For Se (P3_221), the goal is a mean nearest-neighbour distance of 2.4577 Å within 0.0010 Å, and the biaxial strain in the (0001) plane that gives it is sought through PBE+D3(BJ) calculations in GPAW 26.7.0. Only the settings -3.6, -2.4, -1.2 and 0 % were available for the runs.

With the setting at 0 %, the first result is 2.4449 Å.

With the first setting already at the limit of the range and its result too low, every remaining candidate lies on one side. Next in line is -2.4 %, with a result of 2.4576 Å. With this value inside the tolerance, the search stops after two runs.